At which thickness of a film with (111) faces does Li2Te (antifluorite) attain an electron affinity of 1.612 eV, within 0.010 eV? PBEsol calculations in ABINIT address this. Runs are available at 3.7, 7.4, 11.2 and 14.9 Å and at no intermediate values.

A first calculation at 7.4 Å returns 1.699 eV. The value exceeds the target. Since a single run gives no direction, we try 3.7 Å next, obtaining 1.614 eV. This value is within the tolerance, and the search stops here after two runs.